Among 8 crystals that contain lanthanum, which one reaches a degree of spin polarisation near the Fermi level of 80.56 % within 3.00 %? The degree of spin polarisation near the Fermi level is calculated for a single candidate at a time, using PBEsol in Quantum ESPRESSO. The calculations start from structures that had already been relaxed with PBE. The mean atomic mass of each candidate is already known and is listed below.

```
candidate	mean atomic mass (u)
La3V3Tl2C2 (P-4m2)	100.2
LaTiAl2O6 (P4/mmm)	33.7
LaFe2SbO6 (R3)	46.8
LaMn2Ge2C (P4/mmm)	67.7
La2CrO4 (I4/mmm)	56.3
La2Co3 (Cmce)	90.9
LaMn2Si2 (I4/mmm)	61.0
La2CoO4 (I4/mmm)	57.2
```

To choose the next candidate, we rely on a trend seen in earlier results for crystals that contain lanthanum: a higher mean atomic mass mostly comes with a lower degree of spin polarisation near the Fermi level. Our first choice is La2CrO4. Its degree of spin polarisation near the Fermi level is 12.62 %. That is too low, so next comes a crystal with a lower mean atomic mass: LaTiAl2O6, whose mean atomic mass is 33.7 u. It gives 99.94 %. Too high, so we move to a higher mean atomic mass and try LaFe2SbO6 (46.8 u). Its result is 99.46 %. After three runs, the search stops without finding the crystal. The rule behind the search places its mean atomic mass between 46.8 u and 56.3 u, and no candidate left untried has a value there. The nearest we came was LaFe2SbO6, with 99.46 %.